Candidates come from a set of 11 crystals of three elements, and revPBE calculations in GPAW give the band gap of each in turn until one reaches 1.122 eV, within 0.200 eV. All calculations use structures relaxed beforehand with PBEsol. We already know the mean atomic mass of each candidate. The values follow.

| candidate | structure | mean atomic mass (u) |
|---|---|---|
| MnRuAs | P-62m | 77 |
| Mg3PbSe4 | Pm-3m | 74 |
| AlGa2N3 | Cm | 35 |
| K3VO4 | I-42m | 29 |
| Zn2TeSe | P-4m2 | 84 |
| Si2GeO6 | C222 | 25 |
| TiVSi4 | Amm2 | 35 |
| CuIrMo2 | Pmm2 | 112 |
| AuSbTe2 | P3m1 | 143 |
| HfSi5N8 | I-4 | 31 |
| Mg3CdO4 | Cm | 31 |

The choice follows a trend in earlier results for crystals of three elements: where the mean atomic mass is higher, the band gap is mostly smaller.

For the first candidate, CuIrMo2, the calculation yields a band gap of 0.000 eV. The result lies below the target. We move to a lower mean atomic mass and take Zn2TeSe (84 u), which yields 1.170 eV. This crystal is the one the search looks for, so the search ends here.